# Which share of W replaced by Ta brings HfW3O8 (C2/m) to the target volume per atom?

We want the share of W replaced by Ta that brings the volume per atom of HfW3O8 (C2/m) to 12.048 Å³, allowing 0.020 Å³ either way. Calculations with optB88-vdW in SIESTA 5.4.2 settle this. Calculations are only available at the following settings: 0, 33.3, 66.7 and 100 %.

The first run, at 0 %, gives 11.697 Å³. A first run at the outermost setting gave a value that was too low. The only way to go from there is toward the other end, so we tried 33.3 % next and got 11.859 Å³. A linear estimate based on the last two runs gives about 72 %. The closest available choice is 66.7 %, which yields 12.036 Å³. That is inside the tolerance for a target of 12.048 Å³, so we stop after three runs.